The question here is at which share of As replaced by N the density of GaIn5As6 (Cm) reaches 6.56 g/cm³, within 0.06 g/cm³. Calculations with PBE in VASP 6.6.1 are used to answer it. Within this work, runs are possible at 0, 33.3, 66.7, 83.3 and 100 % and at no other settings.

At 83.3 %, the first run yields 6.37 g/cm³. This is too low, and a single run does not show which way to go, so a second run is made at 33.3 %. It gives 5.78 g/cm³. From a straight line through the last two points, about 99 % should reach the target. Running at the nearest setting, 100 %, gives 6.58 g/cm³. Here the tolerance is met, and the search stops after three runs in total.